### Finding the number of layers that gives SnSe2 (CdI2 type) a chosen ionisation energy

Using r2SCAN+rVV10 in VASP 6.6.1, we look for the number of layers that brings the ionisation energy of SnSe2 (CdI2 type) to 6.235 eV, within 0.006 eV. All structures here are relaxed beforehand with PBE+D3(BJ). We treat the settings as a discrete list: 1, 2, 3 and 4 layers. A run at any value outside this list is not possible.

We start with 1 layer and obtain 6.299 eV.

Our first choice is the setting at one end of the range, and the result is too high. Only one side is left to search. We continue with 3 layers, which gives 6.239 eV.

This result meets the target within the tolerance, and the search ends.